**Biaxial strain in the (0001) plane as a route to a target volume per atom in Al3CuPt (P3m1)**

Calculations with r2SCAN in the unnamed code are used to find the biaxial strain in the (0001) plane at which Al3CuPt (P3m1) has a volume per atom of 15.877 Å³. A deviation of up to 0.040 Å³ is accepted. The search is limited to the settings -1, 0, +1 and +2 %, since runs are possible there and nowhere else.

At −1 %, the first value is 15.173 Å³. So far the result is too low. It is known that stretching a crystal usually gives it more volume. This points to 0 % as the next setting, which gives 15.402 Å³. A straight line through the last two runs reaches the target at about +2.1 %. The nearest available setting is +2 %, which gives 15.905 Å³. That lies within the tolerance around the target of 15.877 Å³. The search stops here.